I want to know at what strain along [1-100] under uniaxial stress the transverse strain of ZrWMo4N6 (P3m1) comes to -0.56 %, within 0.07 %, and I determine this from PET-MAD-S 1.6 calculations run in UPET. My runs are limited to -2.4, -1.2, +1.2 and +2.4 %.

Starting point: -2.4 %, with a result of 0.64 %. Status: the value is too high. From physics, a crystal that is stretched in one direction usually shrinks across it. I therefore ran -1.2 % next, which returned 0.32 %.

A straight line through the last two runs reaches the target at about +2.1 %. The nearest available setting is +2.4 %, which gives -0.69 %. The results at -1.2 % and +2.4 % lie on either side of the target, so the next setting is +1.2 %. It yields -0.35 %. No setting meets the target. The target of -0.56 % lies between the results for +1.2 % and +2.4 %, which are neighbours, but neither is within tolerance. The closest is +2.4 % with -0.69 %. A straight line between the two results reaches -0.56 % at about +1.9 %.